We want to find, among 11 crystals of space group I4/m, a crystal whose formation energy is −0.40 eV/atom, allowing 0.10 eV/atom. The formation energy is calculated for one candidate after another with PBEsol in VASP. Before choosing, we list the mean nearest-neighbour distance of each candidate, which earlier calculations have already provided.

| candidate | mean nearest-neighbour distance (Å) |
|---|---|
| Nb4N5 | 2.10 |
| Cu4TeSe5 | 2.53 |
| V4CrN5 | 2.01 |
| SnSe2 | 2.69 |
| Ag4TeS5 | 2.60 |
| Sr2TiSnO6 | 2.09 |
| Ca2TiPbO6 | 2.06 |
| Al4Rh | 2.70 |
| Ba2CaWS6 | 2.55 |
| Mg2ZrSnO6 | 2.08 |
| Mg2ZrTiO6 | 2.01 |

Earlier results for crystals of space group I4/m show that those with a larger mean nearest-neighbour distance mostly have a higher formation energy, and this guides the choice.

1. We start with Ba2CaWS6, which gives −1.44 eV/atom.
2. The value falls short, so we go to Al4Rh, whose mean nearest-neighbour distance of 2.70 Å is larger. We obtain −0.41 eV/atom.

That matches the target of −0.40 eV/atom, so this crystal is the one sought.